We want to find the biaxial strain in the (0001) plane at which the density of MnNiP (P-62m) reaches 7.42 g/cm³, within 0.02 g/cm³. We answer this with calculations using LDA in VASP. The runs are limited to -1.5, 0, +1.5 and +3 %.

We begin with a run at 0 %. It gives 7.53 g/cm³.

It is known that stretching a crystal usually lowers its density. The current value is too high, so the next setting was +1.5 %. This run gave 7.43 g/cm³.

This is within the tolerance, and the search is finished.